**Which of the crystals that contain tungsten has the required band gap**

Among 8 crystals that contain tungsten, we want the one whose band gap lies within 0.020 eV of 3.293 eV. We calculate the band gap for one candidate at a time with AM05, using ABINIT. Before these calculations, all structures had been relaxed with PBE.

The candidates and their known mean atomic mass are listed below.

| candidate | mean atomic mass (u) |
|---|---|
| WMoSi4 (Cmmm) | 65 |
| W5Mo2 (I4/mmm) | 159 |
| WO3 (P4/nmm) | 58 |
| WMoO6 (P4mm) | 47 |
| Li6WSiO8 (Pm) | 24 |
| WMoO6 (P4/n) | 47 |
| WSi2 (I4/mmm) | 80 |
| W2B (I4/mcm) | 126 |

For crystals that contain tungsten, previous results indicate that the band gap mostly falls as the mean atomic mass rises: a higher mean atomic mass tends to mean a smaller band gap. The choice of candidate follows this trend. First up is WO3, with a calculated band gap of 0.554 eV. The result falls short, so we pick Li6WSiO8, with a lower mean atomic mass of 24 u. Its result is 3.289 eV. That result is within the tolerance, so this crystal is the one sought.